The Fermi velocity of TiTaRe2 (P2/m) should come to 5.681 ×10⁵ m/s, within 0.010 ×10⁵ m/s. The question is which biaxial strain in the (001) plane achieves this. Runs with PBEsol in SIESTA are used to find out. Only -1.5, -1, -0.5 and 0 % can be used. Other settings are not available for runs.

At −0.5 %, the first calculation gives 5.510 ×10⁵ m/s.

The result lies below the target. A second setting is needed to see the trend. At 0 %, the value is 5.431 ×10⁵ m/s.

The last two runs define a straight line. It meets the target near −1.58 %. The run is made at −1.5 %, the nearest setting, and gives 5.681 ×10⁵ m/s.

The target is met. The search ends here, after three runs.